To identify a crystal with a band gap of 0.59 eV (tolerance 0.05 eV) among 9 crystals that contain tellurium, candidates were calculated sequentially with BLYP+D3(BJ) in SIESTA.

Values of mean nearest-neighbour distance for each candidate, from earlier calculations, are listed below.

```
candidate	structure	mean nearest-neighbour distance (Å)
MgHg4Te5	I-4m2	2.793
Mg2ZnCdTe4	P3m1	2.733
CdTe	P6_222	2.840
ZnTe	P6_222	2.668
Cd3TeSeS	Imm2	2.641
In2TeSe	P-6m2	2.776
HgTe	zinc blende	2.813
Zn5TeSe4	I-4m2	2.492
Mg3TeSeS	Imm2	2.544
```

Earlier results show that band gaps of crystals that contain tellurium mostly fall as their mean nearest-neighbour distances rise. The choice of candidates follows this. Zn5TeSe4 is calculated first and gives 1.06 eV. Too high. Moving to a larger mean nearest-neighbour distance, the next run is Cd3TeSeS (mean nearest-neighbour distance 2.641 Å), with a result of 0.59 eV. This is the required crystal. The search is complete after two runs.